### Setting the volume per atom of TiAl2RuW (I4mm) by adjusting the strain along [100] under uniaxial stress

Using PBEsol in VASP, we look for the strain along [100] under uniaxial stress that brings the volume per atom of TiAl2RuW (I4mm) to 14.607 Å³, within 0.005 Å³. Only the settings -1, 0, +1 and +2 % are available for runs.

The first run, at +1 %, gives 14.622 Å³. As stretching a crystal usually gives it more volume, and the result so far is too high, -1 % is tried next. It yields 14.574 Å³. Drawing a straight line through the last two results puts the target at roughly +0.4 %. We therefore run at 0 %, the closest setting available, and get 14.596 Å³. No setting meets the tolerance. The target of 14.607 Å³ lies between the results for 0 % and +1 %, which are neighbours among the available settings, but neither is close enough. The nearer of the two is 0 %, at 14.596 Å³. A straight line between the two results reaches the target at about +0.4 %.